This search goes through 8 crystals of three elements to find one with a formation energy of -1.2698 eV/atom, within 0.0600 eV/atom. Candidates are calculated one by one with AM05, using SIESTA. Before choosing, we collect what is already known. Earlier calculations provide the mean nearest-neighbour distance for each candidate:

```json
[
  {"candidate": "AuSbSe2 (P3m1)", "mean nearest-neighbour distance (Å)": 2.619},
  {"candidate": "TaGe2Pb (Pmm2)", "mean nearest-neighbour distance (Å)": 2.655},
  {"candidate": "ZnSiN2 (R3m)", "mean nearest-neighbour distance (Å)": 1.783},
  {"candidate": "CuInS2 (I-42d)", "mean nearest-neighbour distance (Å)": 2.354},
  {"candidate": "HfMoN2 (P3m1)", "mean nearest-neighbour distance (Å)": 2.211},
  {"candidate": "Al3GaTe4 (I-42m)", "mean nearest-neighbour distance (Å)": 2.816},
  {"candidate": "YAlN2 (P3m1)", "mean nearest-neighbour distance (Å)": 2.006},
  {"candidate": "GeSnO4 (Pnc2)", "mean nearest-neighbour distance (Å)": 1.914}
]
```

For crystals of three elements, earlier results give a useful rule: when the mean nearest-neighbour distance is larger, the formation energy is mostly higher too. The choice below follows this rule.

1. First, GeSnO4 is calculated. The result is a formation energy of -1.5429 eV/atom.
2. The result is below the target. The next choice is a crystal with a larger mean nearest-neighbour distance: YAlN2 (P3m1), at 2.006 Å. It gives -1.4150 eV/atom.
3. From the last two results, a straight line points to a mean nearest-neighbour distance near 2.110 Å. HfMoN2 is nearest among those left, with 2.211 Å, and gives -1.1314 eV/atom.

No crystal was found. To see why the search stops, compare two facts. First, the results so far and the search rule require a mean nearest-neighbour distance between 2.006 Å and 2.211 Å. Second, none of the candidates not yet tried lies in that range. The result nearest to the range was -1.1314 eV/atom, for HfMoN2.